Screening crystals of two elements by estimated Vickers hardness

The question is which of 13 crystals of two elements has an estimated Vickers hardness of 42.85 GPa, within 0.40 GPa. The estimated Vickers hardness is calculated with r2SCAN in the unnamed code, one candidate at a time. The table below lists the bulk modulus for each candidate, taken from earlier calculations.

```
candidate	bulk modulus (GPa)
SiGe3 (P-4m2)	78.11
SiGe (C2/m)	84.47
InSb (wurtzite)	42.06
GeSn (zinc blende)	54.68
SiSn4 (R-3m)	48.67
SiSn (P2_1)	53.81
Si7Sn (Pm)	86.32
Ge3N4 (P6_3/m)	199.01
SiC4 (R-3m)	301.69
Si5Ge (C2/m)	92.92
Si3Ge5 (P-43m)	81.10
Ge7C (Pmn2_1)	81.97
InP (wurtzite)	68.13
```

Earlier results for crystals of two elements point to a tendency for the estimated Vickers hardness to be higher when the bulk modulus is higher, and the search makes use of this.

The search opens with Si5Ge, for which the result is 10.08 GPa.

The value is too low, which points to a higher bulk modulus. The next choice, SiC4 at 301.69 GPa, yields 42.83 GPa.

This result lies within the tolerance, and the crystal is the one sought.